To see at which pressure PdTe2 (CdI2 type) attains a lattice parameter c of 5.15 Å, within 0.02 Å, we run a sequence of calculations with PBE in GPAW. We should keep in mind that runs can only be made at the following settings: 0, 1.5, 3 and 6 GPa.

A first run at 0 GPa yields 5.20 Å. The value so far is too high. Since pressure usually shortens the lattice parameters, the next setting should lie on the side this indicates, and so we take 1.5 GPa, which gives 5.12 Å. Between the neighbouring settings 0 GPa and 1.5 GPa the result passes the target of 5.15 Å, yet neither run falls within the tolerance. The best we have is 1.5 GPa, which gives 5.12 Å. If we interpolate linearly, the target corresponds to about 0.9 GPa.